## GaSbTeSe2 (single layer): finding the biaxial strain in its plane for a given maximum zone-centre phonon frequency without LO shift

For GaSbTeSe2 (single layer), which biaxial strain in its plane gives a maximum zone-centre phonon frequency without LO shift of 203.28 cm⁻¹, within 1.00 cm⁻¹? Each run is a PET-MAD-S 1.6 calculation in UPET. The calculations can be done at 0, +1.5, +3 and +4.5 % and at no other setting.

Start at 0 %. Result: 219.05 cm⁻¹. A value that is too high at an end setting leaves one direction open. The search takes that direction. +1.5 % gives 211.26 cm⁻¹. Draw a straight line through the last two results. It meets the target at roughly +3.0 %. Next run: +3 %, giving 203.29 cm⁻¹. This meets the target: +3 %, with 203.29 cm⁻¹. It took three runs.